Among 10 crystals of space group P2_1, which has a mean nearest-neighbour distance of 2.3546 Å, within 0.0200 Å? To find out, we calculated the mean nearest-neighbour distance of one candidate at a time with r2SCAN in GPAW.

The table below lists the mean atomic mass of each candidate, which is already known.

```
candidate  mean atomic mass (u)
NaAgGeS3                   49.9
RuMoGe2                    85.6
ZrHfO4                     55.6
Co4Si3Ge                   49.1
SiGe4Sn                    72.9
GaRu2P                     75.7
Co2SiGe                    54.6
Ba2SnPbS4                  91.1
SiGe                       50.4
SiP2C                      25.5
```

In earlier results for crystals of space group P2_1, the mean atomic mass and the mean nearest-neighbour distance mostly rise together, so that a higher mean atomic mass goes with a larger mean nearest-neighbour distance. We use this to pick candidates. We started with Co2SiGe, which gives 2.3256 Å. The result falls short of the target, which points to a crystal with a higher mean atomic mass. For ZrHfO4, with 55.6 u, the value is 2.0795 Å. Here the rule of thumb does not hold: ZrHfO4 moves the result away from the target. Other factors besides the mean atomic mass evidently matter, and the search continues. Since the result is too low, we moved to a higher mean atomic mass and calculated GaRu2P (75.7 u), obtaining 2.3431 Å. That matches the target of 2.3546 Å, so this is the crystal sought, found after three runs.